Tuning the density of BAs (zinc blende) by strain along [110] under uniaxial stress

For BAs (zinc blende), the question was at which strain along [110] under uniaxial stress its density would equal 5.32 g/cm³, to within 0.01 g/cm³. Runs with PBEsol in GPAW were made to answer it. Runs were possible at -2.25, -1.5, -0.75 and 0 % and at no intermediate or further settings.

A first run was made at -1.5 % and gave 5.29 g/cm³.

The value so far was too low. Since stretching a crystal usually lowers its density, the next run used -2.25 %, which gave 5.32 g/cm³. That value was close enough to 5.32 g/cm³, and no further runs were made. In total the search took two runs.